Matching the mean nearest-neighbour distance of MgHgSe2 (Pm) to a goal through the biaxial strain in the (001) plane

We want to find the biaxial strain in the (001) plane at which MgHgSe2 (Pm) has a mean nearest-neighbour distance of 2.5980 Å, give or take 0.0007 Å. To find it, we run PBEsol calculations in VASP. The available settings are limited to -0.5, 0, +0.5 and +1 %.

The first run, at 0 %, gives 2.5922 Å.

Our current value is too low, and stretching a crystal usually moves its atoms apart. The search therefore moves to +0.5 %, which gives 2.5960 Å.

The step was in the right direction, so we keep going and run at +1 %. The result is 2.5997 Å.

Between the neighbouring settings +0.5 % and +1 %, the results bracket the target of 2.5980 Å, but neither lies within the tolerance. So no available setting works here. The nearest is +1 %, giving 2.5997 Å, and a straight line between the two results suggests the target would be met at about +0.77 %.

The table below lists all the runs described above, in the order in which they were made.

```
strain (%),mean nearest-neighbour distance (Å)
0,2.5922
0.5,2.5960
1,2.5997
```